Which of 9 crystals that contain lead has a formation energy of -0.69 eV/atom, within 0.08 eV/atom? The formation energy is calculated with RPA@r2SCAN in VASP, one candidate at a time. The structures come from an earlier relaxation with r2SCAN.

The known mean atomic masses of the candidates are listed below.

| candidate | structure | mean atomic mass (u) |
|---|---|---|
| Ba2ZrPbO6 | Fm-3m | 67 |
| VPb2O4 | I4/mmm | 76 |
| Sc2ZrPbO6 | R32 | 48 |
| PbZrO3 | cubic perovskite | 69 |
| Pb2SeS | R-3m | 131 |
| HfPbO3 | cubic perovskite | 87 |
| SrPb2 | CdI2 type | 167 |
| CaGe2PbO6 | Fm-3m | 49 |
| Zn2PbS3 | P-3m1 | 72 |

In crystals that contain lead, as earlier results show, the formation energy mostly rises with the mean atomic mass: a higher mean atomic mass goes with a higher formation energy. This guides the search.

First comes Ba2ZrPbO6, with a formation energy of -2.77 eV/atom. That is too low, so the next candidate has a higher mean atomic mass: Pb2SeS, with 131 u. It gives -0.67 eV/atom. This crystal is the one that was looked for, and the search ends after two runs.